For Cr2FeS4 (spinel), the pressure is changed until the maximum atomic spin moment is 3.008 μB, within 0.020 μB. All runs are done with vdW-DF-cx in SIESTA. Relaxation of the structures was done earlier, with PBE. Only the values 0, 2, 4 and 8 GPa can be sampled in the calculations.

We start at 0 GPa. The result is 3.074 μB.

Run one used the outermost setting, and the value came out too high. The remaining settings are all on one side. The search moved to 2 GPa. This run gave 2.999 μB.

This value is close enough to the target. The search is complete after two runs.

The runs, interpolated, place an exact 3.008 μB at about 1.76 GPa.